This section asks which of 10 crystals with the rutile structure reaches a minimum direct gap of 7.1 eV, to within 0.2 eV. Candidates are calculated one by one with PBE0@PBE in GPAW. The structures were not relaxed at the level used here. They were relaxed beforehand with PBEsol. The mean atomic mass of each candidate is already known and listed below.

```
candidate  mean atomic mass (u)
PbI2                     153.67
SnF2                      52.24
MgF2                      20.77
ZnF2                      34.46
PbBr2                    122.34
HfO2                      70.16
PbCl2                     92.70
CdF2                      50.14
SiO2                      20.03
GeO2                      34.88
```

Earlier results for crystals with the rutile structure point to a relation between mean atomic mass and minimum direct gap. A higher mean atomic mass mostly comes with a smaller minimum direct gap. The search is guided by this relation. The first candidate is PbBr2. Its minimum direct gap comes out as 4.0 eV. A result that is too low calls for a lower mean atomic mass. The candidate SnF2 has 52.24 u. It yields 4.4 eV. Being below the target, this calls for a candidate with a lower mean atomic mass. SiO2, at 20.03 u, gives 8.3 eV. Line through the last two results: mean atomic mass ≈ 29.94 u. Nearest candidate left is ZnF2 at 34.46 u. It gives 7.0 eV. The target was 7.1 eV, and this result lies within the tolerance. This crystal is therefore the one that was sought.